Which of 12 crystals of three elements has a net spin moment per atom of 0.82 μB, within 0.05 μB? We calculate the net spin moment per atom candidate by candidate with WC in FLEUR. The crystal structures stem from an earlier relaxation with LDA. For each candidate, the density of states near the Fermi level is known from earlier calculations. The table lists these values.

| candidate | DOS within 0.2 eV of the Fermi level (states/eV per atom) |
|---|---|
| Fe3Ni3Pt2 (P4mm) | 0.94 |
| Fe3NiB2 (Fmm2) | 0.88 |
| BaFeO3 (cubic perovskite) | 0.23 |
| Fe3RhN (Pm-3m) | 1.22 |
| Fe2CoNi (P4/mmm) | 1.41 |
| Fe3Co3Si2 (R3m) | 0.55 |
| NdAlGe (I4_1md) | 5.05 |
| Co3Ni3Pt2 (P4mm) | 1.14 |
| Al2Co2Ni (P3m1) | 1.21 |
| Co5NiPd2 (P3m1) | 0.94 |
| HfTa2Fe (P4/mmm) | 0.83 |
| In2CoNi (P4/mmm) | 0.55 |

Among crystals of three elements, a higher density of states near the Fermi level mostly goes with a larger net spin moment per atom, according to earlier results. We use this to pick the next candidate.

The first candidate is Co3Ni3Pt2, and its net spin moment per atom comes out as 0.97 μB.

The result lies above the target. We move to a lower density of states near the Fermi level and choose Fe3NiB2 (0.88 states/eV per atom), which yields 0.85 μB.

This crystal is the one the search looks for, and the search ends after two runs.